For Si3C (P3m1), the question is which biaxial strain in the (0001) plane gives a volume per atom of 14.726 Å³ within 0.040 Å³. Each run is an r2SCAN calculation in VASP 6.6.1. Calculations are available only at -1.2, 0, +1.2 and +2.4 %.

The search begins at +2.4 % with a result of 15.344 Å³. The last result is too high. As stretching a crystal usually gives it more volume, the next candidate is 0 %, whose run gives 14.736 Å³. This satisfies the tolerance. No more settings are tried.